The aim of this numerical experiment is to find, among 16 crystals of three elements, one whose minimum direct gap is 5.152 eV within 0.200 eV. The minimum direct gap is calculated with HSE06+D3(BJ) in the unnamed code, one candidate at a time. The crystal structures were taken from an earlier relaxation with r2SCAN. To guide the search, we use the mean atomic mass, which is known for each candidate and is shown below.

```
candidate  structure  mean atomic mass (u)
VCu3O4         I-42m                  38.2
LaSO            Cmce                  62.3
Ge3Sn3N8        R-3m                  49.0
Hf3Ge3N8        R-3m                  61.8
CaTiO3          P4mm                  27.2
LaY3O6          P3m1                  50.2
Zr3Ge3N8        R-3m                  43.1
MgTiO3          P4mm                  24.0
VAg3O4         I-42m                  54.8
AlIn5As6          Cm                  87.6
Lu4S5O            C2                  87.6
Na3VO4         I-42m                  23.0
WMo2Si6         C222                  60.5
GeSn2N4       P2_1/m                  52.3
K3VO4          I-42m                  29.0
SrTiO3          P4mm                  36.7
```

Earlier results for crystals of three elements show that those with a higher mean atomic mass mostly have a smaller minimum direct gap, and this guides the choice of the next candidate.

For AlIn5As6, with which the search opens, the result is 0.721 eV.

To raise the value toward the target, a crystal with a lower mean atomic mass is chosen next: Zr3Ge3N8, at 43.1 u, which gives 0.440 eV.

Contrary to the guiding rule, Zr3Ge3N8 moved the result away from the target, indicating that more than the mean atomic mass is involved. We continue with the remaining candidates. Because the last result is too low, we move to Na3VO4, whose mean atomic mass of 23.0 u is lower. The calculation yields 5.763 eV.

By a straight line through the last two results, the target lies near a mean atomic mass of 25.3 u. MgTiO3 comes closest among the rest (24.0 u) and gives 5.028 eV.

Since the value falls inside the tolerance, the search ends here with this crystal as the one sought.